**Selecting from crystals of space group C2 a crystal of given effective hole mass**

Which of 13 crystals of space group C2 has an effective hole mass of 2.311 mₑ, within 0.080 mₑ? Calculations with PBEsol in GPAW 26.7.0 answer this, one candidate at a time. Previous calculations have already established the band gap of the candidates, and these values are listed here.

| candidate | band gap (eV) |
|---|---|
| BaLaBiH8 | 0.8 |
| Li6HS2Br | 3.1 |
| MgZn4CdTe6 | 1.2 |
| CdPb2Te3 | 0.6 |
| Al2GaIn4As7 | 0.3 |
| Zn2BeHgTe4 | 1.0 |
| MgZn4CdSe6 | 1.2 |
| MgZn4CdS6 | 2.0 |
| Hf2Se3S | 1.6 |
| ZnCd2S3 | 1.2 |
| Al6SbAs2P3 | 0.9 |
| MgZnAs2O7 | 2.5 |
| LuYGe2O7 | 3.8 |

Previous calculations on crystals of space group C2 indicate that the effective hole mass is mostly larger where the band gap is larger. This relation, limited to crystals of space group C2, is used to choose the next candidate.

A first calculation, for Zn2BeHgTe4, gives 0.193 mₑ.

Being too low, this points towards a larger band gap. The candidate Li6HS2Br, with a band gap of 3.1 eV, gives 1.330 mₑ.

This is too low, so a crystal with a larger band gap comes next: LuYGe2O7, whose band gap is 3.8 eV. It gives 2.281 mₑ.

This meets the target 2.311 mₑ within the tolerance, and the search among the crystals concludes after three runs.